Search across 12 potassium-doped crystals. Target substitution energy: 2.8 eV ± 0.2 eV. Each candidate is run with SevenNet-l3i5 in SevenNet 0.13.0. Distance to the site's neighbours of the candidates, from earlier calculations:

```
candidate  crystal structure                                                              defect  mean distance to neighbours (Å)
Ba2TiNbO6             P4/mmm                                           K-doped, cell of 30 atoms                             2.92
SrGa2                 P6/mmm                                           K-doped, cell of 24 atoms                             3.54
Sr2HfTiO6               I4/m                                           K-doped, cell of 30 atoms                             2.91
BaH2                fluorite                                           K-doped, cell of 48 atoms                             2.95
Rb                       bcc                                           K-doped, cell of 32 atoms                             4.96
TiO2                I4_1/amd                                           K-doped, cell of 30 atoms                             2.61
BaTiO3                   R3m   K-doped, −1% biaxial strain in the (0001) plane, cell of 35 atoms                             2.89
RbF                rock salt                                           K-doped, cell of 32 atoms                             2.79
CaSnO3      cubic perovskite                                           K-doped, cell of 40 atoms                             3.02
Ca2Ge                 I4/mmm  K-doped, +1.5% biaxial strain in the (001) plane, cell of 24 atoms                             3.28
Cs2BaHfS4              P-3m1                                           K-doped, cell of 32 atoms                             3.22
RbFe2As2              I4/mmm                                           K-doped, cell of 25 atoms                             3.79
```

For potassium-doped crystals, a larger distance to the site's neighbours has mostly gone with a lower substitution energy in earlier results. That trend steers the selection.

Starting point K-doped Sr2HfTiO6, result 4.0 eV. Result too high. Next candidate K-doped Ca2Ge, distance to the site's neighbours 3.28 Å, larger than before. Result 1.3 eV. Line through the last two results: distance to the site's neighbours ≈ 3.07 Å. Nearest candidate left is K-doped CaSnO3 at 3.02 Å. It gives 2.7 eV. Match found after three runs: this is the crystal that was sought.